I look for a band gap of 3.385 eV, within 0.200 eV, among 11 crystals that contain fluorine. Each candidate is calculated separately with GLLB-SC in GPAW 26.7.0. Before computing the values, I relaxed the structures with PBEsol. The mean atomic mass of each candidate is already known:

| candidate | structure | mean atomic mass (u) |
|---|---|---|
| CdPdF6 | R-3 | 41.60 |
| Tl2SiF6 | Fm-3m | 61.20 |
| ZnF2 | P6_222 | 34.46 |
| SnF2 | P2_12_12_1 | 52.24 |
| AgHF2 | R-3m | 36.72 |
| CaF2 | Pnma | 26.02 |
| MgZnF4 | I4_1md | 27.61 |
| CaCdF4 | R-3m | 38.08 |
| SrPbNF | R3m | 81.96 |
| SrCdF4 | P4/nmm | 46.00 |
| KAsF6 | R-3 | 28.50 |

Among crystals that contain fluorine, a higher mean atomic mass has mostly gone with a smaller band gap in earlier results. This guides my choice. I start with AgHF2. Its band gap comes out at 4.513 eV. Too high. Moving to a higher mean atomic mass, the next choice is CdPdF6 (41.60 u), which yields 3.371 eV. This crystal fits, which ends the search.